## Finding the biaxial strain in its plane that gives GaS (single layer) its target minimum direct gap

This search fixes the biaxial strain in its plane for which GaS (single layer) reaches a minimum direct gap of 3.742 eV, give or take 0.050 eV. Calculations: PBE0@PBE, GPAW 26.7.0. We take structures that were relaxed beforehand with PBE, not with the method of these calculations. We can run the calculations only at 0, +1.5, +3 and +4.5 %.

At 0 % the calculation returns 4.136 eV.

The value from the first run, at an end of the range, is too high. The search therefore continues on the remaining side with +1.5 %, and the result is 3.744 eV. This is within the tolerance, so the search stops here.